Calculations with SevenNet-l3i5 in SevenNet determine the pressure at which the maximum zone-centre phonon frequency without LO shift of InCu2Au (F-43m) comes to 160.98 cm⁻¹, within 2.00 cm⁻¹. The available settings are limited to 0, 4, 8, 12 and 16 GPa.

The run at 0 GPa comes first and gives 141.09 cm⁻¹. An end-of-range setting was used first. Its value was too low, and only one direction was left open. The next run, at 8 GPa, gave 160.45 cm⁻¹. This meets the target of 160.98 cm⁻¹ within the tolerance, and the search stops after two runs.